Which of 12 films with (10-10) faces that contain nickel has a work function of 4.40 eV within 0.04 eV? The work function is calculated with PBEsol in VASP 6.6.1, one candidate at a time. Values of mean nearest-neighbour distance for all candidates, taken from earlier calculations, are as follows.

```
candidate        crystal structure                     film  mean nearest-neighbour distance (Å)
ZnNiSn2(10-10)               P-3m1                   14.4 Å                                 2.53
NiRuSi(10-10)                P-62m                    5.8 Å                                 2.39
ZnNiGeSn(10-10)                  –   7 Å, Ge at the surface                                 2.45
ZnAlNiSn(10-10)                  –   7 Å, Al at the surface                                 2.44
NiS(10-10)               NiAs type                    5.9 Å                                 2.27
AlNi(10-10)                   R-3m                    7.0 Å                                 2.36
Mg4NiO5(10-10)                   –  14 Å, Ni at the surface                                 1.92
InNi(10-10)                 P6/mmm                    7.5 Å                                 2.56
CoNi2Si6(10-10)              P-3m1                    6.5 Å                                 2.28
Ni2RuSi6(10-10)              P-3m1                   13.3 Å                                 2.32
ZnNiTe2(10-10)               P-3m1                    7.3 Å                                 2.63
In3Ni2(10-10)                P-3m1                    3.8 Å                                 2.48
```

For films with (10-10) faces that contain nickel, earlier results indicate that the work function is mostly smaller where the mean nearest-neighbour distance is larger. This guides the choice. First, ZnAlNiSn(10-10) is calculated, giving 4.31 eV. This is too low, so a crystal with a smaller mean nearest-neighbour distance follows: AlNi(10-10) (2.36 Å), which gives 4.41 eV. This is the crystal sought, and the search ends.